### Tuning the density of InSb (wurtzite) through the biaxial strain in the (11-20) plane

To find the biaxial strain in the (11-20) plane at which InSb (wurtzite) attains a density of 5.38 g/cm³, within 0.01 g/cm³, we performed a series of PET-OMat-S calculations with UPET 0.3.1. Since runs are possible only at 0, +1, +2 and +3 %, the answer is restricted to these values.

We began at +2 %, where the calculation yields 5.24 g/cm³. It is known that stretching a crystal usually lowers its density. As the current result was too low, this pointed to 0 % as the next setting, and the run there gave 5.38 g/cm³. The result is thus within the tolerance, and the search concluded after two runs in total.